**Search among crystals that contain zirconium for a target density**

The question for this part of the work was which of 11 crystals that contain zirconium reaches a density of 2.393 g/cm³, within 0.200 g/cm³. We answered it with PBE calculations in the unnamed code, one candidate after another. The table below gives the mean atomic mass of each candidate, which was known before the search began.

| candidate | structure | mean atomic mass (u) |
|---|---|---|
| Zr4Ag | Immm | 94.55 |
| ZrSi7 | P6/mmm | 35.98 |
| Zr2Pb2O3 | I4/mmm | 92.12 |
| Na3ZrB | Pm-3m | 34.20 |
| Zr2Si2C | P-3m1 | 50.13 |
| Zr4Cl | P6/mmm | 80.07 |
| Zr3TiGe8 | C222 | 75.21 |
| Zr3W | Cmcm | 114.38 |
| Zr3TiN4 | P4/mmm | 47.20 |
| Zr2AgO4 | I4/mmm | 50.62 |
| Zr3S2 | R-3c | 67.56 |

The selection was guided by the trend seen earlier for crystals that contain zirconium, in which a higher mean atomic mass mostly comes with a higher density.

The search opened with Zr2Si2C, which gave 5.239 g/cm³.

Since the value lay above the target, the next candidate was Na3ZrB, which has a lower mean atomic mass of 34.20 u, and its calculation returned 2.279 g/cm³.

That matches the target of 2.393 g/cm³, and the search was complete.